For LiH (rock salt), the pressure is varied until the density equals 1.151 g/cm³ within 0.020 g/cm³. All runs use PBEsol in Quantum ESPRESSO 7.5. Runs can be performed at the following settings only: 0, 5, 10 and 20 GPa.

At 0 GPa, the first result is 0.837 g/cm³. So far the result is too low. It is known that pressure raises the density. The next setting was therefore 5 GPa, which gave 0.936 g/cm³.

A straight line through the two latest results meets the target at about 15.9 GPa. The setting 20 GPa is taken as nearest and gives 1.150 g/cm³. The target of 1.151 g/cm³ is met within the tolerance. The search is complete after three runs.